Calculations with LDA in Quantum ESPRESSO 7.5 are used to search 10 crystals that contain tellurium. The target is an effective electron mass of 0.08 mₑ, with a tolerance of 0.01 mₑ. One candidate is calculated at a time. The band gap of each candidate is known from earlier calculations. The values are listed below.

| candidate | structure | band gap (eV) |
|---|---|---|
| CaZnHgTe3 | P3m1 | 0.365 |
| MgZnHgTe3 | P3m1 | 0.397 |
| Mg2TeSe | Cm | 1.996 |
| SrZrTeO2 | P4/mmm | 1.512 |
| Mg2TeS | P3m1 | 1.423 |
| Zn5TeSe4 | R3m | 0.391 |
| Sr4TeS3 | Pm-3m | 1.847 |
| LiGa2AgTe4 | I-4 | 1.086 |
| Zn4Te3Se | P-43m | 1.014 |
| K2AlInTe4 | I-42m | 1.113 |

Earlier results for crystals that contain tellurium show a pattern. Those with a larger band gap mostly have a larger effective electron mass. This guides the choice of candidates. The search starts with LiGa2AgTe4, which gives 0.12 mₑ. This is too high. The next candidate should have a smaller band gap. We take Zn4Te3Se, with a band gap of 1.014 eV. It gives 0.09 mₑ. The result matches the target of 0.08 mₑ. This crystal is the one sought.